**Target formation energy within crystals that contain aluminium: candidate search**

Among 14 crystals that contain aluminium, one with a formation energy of -0.5752 eV/atom within 0.0300 eV/atom is searched for. Each candidate is calculated in turn with MACE-MPA-0 using MACE. For each candidate, the mean nearest-neighbour distance from previous calculations is shown in the table below.

| candidate | mean nearest-neighbour distance (Å) |
|---|---|
| Al2Si (CdI2 type) | 2.7261 |
| Al3Ga3PN5 (Cm) | 1.9611 |
| AlCu3Ag3Sn (Pm) | 2.6744 |
| AlInSbAs (Pmn2_1) | 2.5793 |
| AlIn5Ni3 (P3m1) | 2.6195 |
| AlWS4 (Cmmm) | 2.3367 |
| YAl2Ga5O12 (R3) | 1.9432 |
| Sc2AlCo (P4/mmm) | 2.7704 |
| AlCoNi (half-Heusler) | 2.3826 |
| Al4InSb4As (R3m) | 2.6448 |
| MnAlFeCo (F-43m) | 2.4750 |
| Al6Ga2As7P (Cm) | 2.4529 |
| Al3Pd2 (P-3m1) | 2.5323 |
| AlCoCu (I4mm) | 2.4544 |

Earlier results for crystals that contain aluminium show that those with a larger mean nearest-neighbour distance mostly have a higher formation energy. This is used to guide the choice of candidates.

A formation energy of -0.1795 eV/atom is obtained for Al4InSb4As, the first candidate.

Since the value is too high, AlCoCu is calculated next for its smaller mean nearest-neighbour distance of 2.4544 Å. The result is -0.2112 eV/atom.

Too high. A smaller mean nearest-neighbour distance is chosen next, that of AlWS4 (2.3367 Å), which yields -0.5552 eV/atom.

With three runs made in total, this crystal is identified as the one sought.